Question: which of 10 crystals of three elements has a band gap of 1.46 eV, within 0.09 eV? We calculate the band gap with vdW-DF-C09 in SIESTA, one candidate at a time. From earlier calculations, the formation energy of each candidate is already known:

| candidate | structure | formation energy (eV/atom) |
|---|---|---|
| MnHg2Ge2 | Fmmm | 0.016 |
| InCuAu2 | P4/mmm | −0.076 |
| YAl3P4 | Cm | −0.615 |
| Co5CuTe8 | F-43m | 0.009 |
| MgSiN2 | R3m | −1.129 |
| In2Cu3Bi | Amm2 | 0.204 |
| HgPb2Se3 | Immm | −0.474 |
| ScTaO4 | Pc | −3.504 |
| GaAgSe2 | I-42d | −0.387 |
| BaTiO3 | R3m | −3.632 |

For crystals of three elements, earlier results point one way: a higher formation energy mostly comes with a smaller band gap. The choice of candidate follows this. The first crystal calculated is HgPb2Se3. Result: 0.00 eV. Too low, so we go to a lower formation energy: ScTaO4 (−3.504 eV/atom), which gives 3.06 eV. Above target. Next is MgSiN2, with a higher formation energy of −1.129 eV/atom. Result: 1.41 eV. That settles it. This crystal is the one looked for.